For SrCl2 (fluorite), the share of Sr replaced by Ba is sought that brings the Debye temperature to 200 K, within 2 K, using PBEsol calculations in Quantum ESPRESSO. Calculations are available only at 0, 25, 50, 75 and 100 %.

Starting at 25 %, the value is 225 K. Above the target, and with one run the way to go is unclear. The run at 75 % gives 207 K.

A straight line through the two latest results meets the target near 94 %, so the next run uses 100 % and gives 200 K. This is within the tolerance, so the search ends.

The complete list of runs, in the sequence they were carried out, is given here.

```
share replaced (%)  elastic Debye temperature (K)
25                                            225
75                                            207
100                                           200
```